Target: a uniaxial stress of -1.471 GPa for CaWO4 (I4_1/a), within 0.300 GPa. Setting varied: strain along [001] under uniaxial stress. Method: PBEsol in SIESTA 5.4.2. The data set covers -3, -1.5, +1.5 and +3 % and no other settings.

We start at -3 %. This gives -3.499 GPa.

Because more stretching needs more tensile stress, a value that is too low calls for a move to -1.5 %. The run with -1.5 % gives -1.642 GPa.

This is close enough to -1.471 GPa. The search is complete.